This experiment searches 14 crystals of space group Ima2 for a density of 9.2 g/cm³, with a tolerance of 0.4 g/cm³. The density of each candidate is obtained separately with r2SCAN in VASP.

The candidates with their known mean atomic mass are as follows.

| candidate | mean atomic mass (u) |
|---|---|
| MgSnTeSe | 87.40 |
| ZnSnN2 | 53.03 |
| ZrHfGa | 113.15 |
| TaRuSi | 103.37 |
| GaInAsP | 72.61 |
| PtSnSeS3 | 81.49 |
| SiGeC | 37.58 |
| TaReSi | 131.75 |
| TaWSi | 130.96 |
| GeSnSeS3 | 61.08 |
| FeGePb | 111.89 |
| Tl2SeS | 129.95 |
| Cd2TeSe | 107.85 |
| CdZnS2 | 60.48 |

For crystals of space group Ima2, previous results show that the density is mostly higher where the mean atomic mass is higher. The next candidate is chosen with this in mind.

The calculation of TaReSi, as first candidate, yields 14.7 g/cm³. The result exceeds the target. The next candidate therefore has a lower mean atomic mass: MgSnTeSe (87.40 u), which gives 5.1 g/cm³. The last two results, taken on a straight line, point to a mean atomic mass of about 106.34 u. The next candidate is therefore Cd2TeSe (107.85 u), giving 5.6 g/cm³. The result falls short of the target. The next candidate therefore has a higher mean atomic mass: TaWSi (130.96 u), which gives 14.3 g/cm³. Joining the two latest results by a straight line places the target near a mean atomic mass of 117.41 u. ZrHfGa, with 113.15 u, is the nearest remaining candidate and yields 9.4 g/cm³. This crystal is therefore the one sought, and no further candidates are examined.